Here is a search problem. Which of these 10 crystals that contain selenium has a maximum zone-centre phonon frequency without LO shift of 259.98 cm⁻¹ to within 7.00 cm⁻¹? We answer it with SevenNet at the SevenNet-0 level, one candidate after another.

Here is the volume per atom of each candidate, taken from earlier calculations.

| candidate | structure | volume per atom (Å³) |
|---|---|---|
| Na2Li2SeS | R3m | 21.50 |
| Cd4Te2SeS | Pm | 32.09 |
| AlGaCu2Se4 | P-3m1 | 23.10 |
| Pb6TeSe5 | P3m1 | 38.59 |
| CuSbSe2 | R3m | 27.07 |
| KGaSeO | Pmm2 | 23.28 |
| In2SeS | Pmn2_1 | 26.91 |
| Al3AuAs2Se2 | P-4m2 | 24.30 |
| Ti3SiSe8 | C2/m | 21.80 |
| MnCdSe2 | I-42d | 27.82 |

Earlier results for crystals that contain selenium show that those with a larger volume per atom mostly have a lower maximum zone-centre phonon frequency without LO shift. We use this to guide the choice.

1. First up is Al3AuAs2Se2, with a result of 333.79 cm⁻¹.
2. Since the result exceeds the target, the next candidate has a larger volume per atom. This is MnCdSe2 (27.82 Å³), which gives 210.23 cm⁻¹.
3. A straight line through the last two results puts the target at a volume per atom of about 26.40 Å³. Of the remaining candidates, In2SeS comes nearest (26.91 Å³), and it gives 263.76 cm⁻¹.

The result is close enough, so the search can stop here with this crystal.